# Finding a crystal with a wanted mean nearest-neighbour distance among crystals that contain nickel

I searched 12 crystals that contain nickel for a mean nearest-neighbour distance of 2.61 Å, allowing 0.01 Å. The calculations were made with r2SCAN in the unnamed plane-wave code, one candidate after another. The mean atomic mass is already known for every candidate and is listed below:

| candidate | structure | mean atomic mass (u) |
|---|---|---|
| InNi2Cu | P4/mmm | 73.9 |
| In2Ni3Sn | P-6m2 | 87.4 |
| Mn2NiO3 | P-3m1 | 36.1 |
| NiCu2Pt | P4/mmm | 95.2 |
| Ni3RuSi8 | Pm-3m | 41.8 |
| Ti2Ni | I4/mcm | 51.5 |
| Ni4Mo | I4/m | 66.1 |
| Ni2PtSi2Ge | Pmm2 | 73.5 |
| AlNi2W | Heusler | 82.1 |
| Ni4Si3Ge | Pm | 49.0 |
| NiRu | P4/mmm | 79.9 |
| ZrNiGe | half-Heusler | 74.2 |

For crystals that contain nickel, earlier results indicate that the mean nearest-neighbour distance is mostly larger where the mean atomic mass is higher. The choice of candidates followed this.

Starting with Ni3RuSi8, I obtained a mean nearest-neighbour distance of 2.35 Å. The result being too low, the next candidate was ZrNiGe, which has a higher mean atomic mass (74.2 u). It gave 2.54 Å. Joining the last two results by a straight line suggests a mean atomic mass of about 86.1 u. I took In2Ni3Sn (87.4 u), the nearest of those left, and obtained 2.61 Å. This is the crystal I was looking for, so the search ends here.